# Searching among crystals that contain platinum for a prescribed transverse speed of sound

Calculations with UPET, using PET-OMAD-S, are performed candidate by candidate in order to find which of 10 crystals that contain platinum has a transverse speed of sound of 1.48 km/s, within 0.06 km/s. The volume per atom of every candidate is already known from previous calculations. The values are as follows.

| candidate | structure | volume per atom (Å³) |
|---|---|---|
| PtRhPb4 | I422 | 22.4 |
| Ti3Pt | Pm-3n | 15.4 |
| ZnPt6Sn | Fm-3m | 15.3 |
| Ti4PdPt3Si2Sn2 | Cmm2 | 17.9 |
| Al3PtRh2 | Cmmm | 13.5 |
| CuPtSb2 | P-3m1 | 19.9 |
| TaPtSi | Pnma | 14.9 |
| PtBi | NiAs type | 22.6 |
| AlAgPtRu | F-43m | 14.6 |
| Nb6AuPt | Pm-3 | 17.1 |

Earlier results for crystals that contain platinum show that those with a larger volume per atom mostly have a lower transverse speed of sound, and this guides the choice of candidate.

Starting with Ti3Pt, one obtains a transverse speed of sound of 2.86 km/s. The value lies above the target, and PtBi, whose volume per atom of 22.6 Å³ is larger, is tried next. The result is 1.45 km/s. This crystal therefore meets the requirement, and the search is complete.